I am searching for the biaxial strain in the (001) plane that brings the mean nearest-neighbour distance of AlB7N8 (Cm) to 1.5802 Å, within 0.0006 Å. Each run is a PBE calculation in VASP. Runs are possible at 0, +1, +2 and +3 % and at no other setting.

First setting tried: 0 %. Result: 1.5785 Å. So far the result is too low. I know that stretching a crystal usually moves its atoms apart, so the next setting to try was +2 %. It gave 1.5843 Å. Drawing a straight line through the last two points puts the target near +0.6 %. At +1 %, the nearest available, the result is 1.5817 Å. The search ends here. 1.5802 Å lies between what 0 % and +1 % give, and there is nothing available between them. Both results are outside tolerance. Closest: +1 %, 1.5817 Å. Linear estimate for the target: about +0.5 %.